# Searching sheets that contain selenium for a chosen density of states near the Fermi level

Which of 8 sheets that contain selenium has a density of states near the Fermi level of 0.55 states/eV per atom, within 0.01 states/eV per atom? We calculate the density of states near the Fermi level one candidate at a time with vdW-DF-cx in SIESTA.

Earlier calculations give the mean nearest-neighbour distance of each candidate, as the following table lists.

<table>
<tr><th>candidate</th><th>form</th><th>mean nearest-neighbour distance (Å)</th></tr>
<tr><td>HfMoSe4</td><td>single layer</td><td>2.600</td></tr>
<tr><td>ZrTeSe</td><td>single layer</td><td>2.759</td></tr>
<tr><td>ScGeSbSe4</td><td>2 layers</td><td>2.715</td></tr>
<tr><td>VPt2Se6</td><td>single layer</td><td>2.539</td></tr>
<tr><td>NbMoSe4</td><td>single layer</td><td>2.572</td></tr>
<tr><td>VMoSe4</td><td>single layer</td><td>2.517</td></tr>
<tr><td>HfTaSe4</td><td>2 layers</td><td>2.627</td></tr>
<tr><td>Pt3Te2Se4</td><td>2 layers</td><td>2.600</td></tr>
</table>

Earlier results on sheets that contain selenium guide the search. In that group, crystals whose mean nearest-neighbour distance is larger mostly have a lower density of states near the Fermi level.

1. A first calculation for HfTaSe4 yields 0.38 states/eV per atom.
2. The result falls short of the target. Next comes VMoSe4, whose mean nearest-neighbour distance is smaller at 2.517 Å, and it yields 0.55 states/eV per atom.

That matches the target 0.55 states/eV per atom within the tolerance, and the search stops at this crystal after two runs.